### Biaxial strain in the (001) plane as a route to a target in-plane stress in Hf2Nb2CrN5 (I4/mmm)

At which biaxial strain in the (001) plane does the in-plane stress of Hf2Nb2CrN5 (I4/mmm) reach 12.0 GPa, within 2.0 GPa? Calculations with PBEsol in VASP answer this. Runs could be performed at -2.4, -1.2, +1.2 and +2.4 % and at no other settings.

At +1.2 %, the first run yields 6.9 GPa. Here the value was too low, and more stretching needs more tensile stress. The next setting chosen on that basis was +2.4 %, giving 13.0 GPa. Since this is within the tolerance of the target value, the search was complete after two runs.